# Finding the pressure that gives H4CSN2 (Pnma) the minimum direct gap we want

So, for H4CSN2 (Pnma): which pressure brings its minimum direct gap to 3.506 eV, to within 0.010 eV? We'll work it out with r2SCAN+D3(BJ), using the unnamed plane-wave code. Keep in mind that the choices are 0, 1.5, 3 and 4.5 GPa. We can't do a run at any other setting.

At 0 GPa, the result is 3.706 eV. Too high on the first try, and that was at the end of the range, so there is nothing further in that direction. We go to 3 GPa, which comes out at 3.510 eV. That's within the tolerance of the target, so we can stop here.